Density of AlCu2Ag (P3m1) as a function of pressure

At what pressure does the density of AlCu2Ag (P3m1) equal 8.46 g/cm³ to within 0.02 g/cm³? This is determined by PBEsol calculations in VASP 6.6.1. Calculations are available only at the following settings: 0, 2.5, 5 and 7.5 GPa.

The first run, at 0 GPa, gives 8.04 g/cm³.

Present result: too low. Relevant relation: pressure raises the density. Next setting: 5 GPa. Result at 5 GPa: 8.32 g/cm³.

The linear estimate based on the last two runs is 7.5 GPa. At 7.5 GPa, the nearest setting available, the result is 8.45 g/cm³.

The tolerance is met, and no further runs are needed. The search took three runs.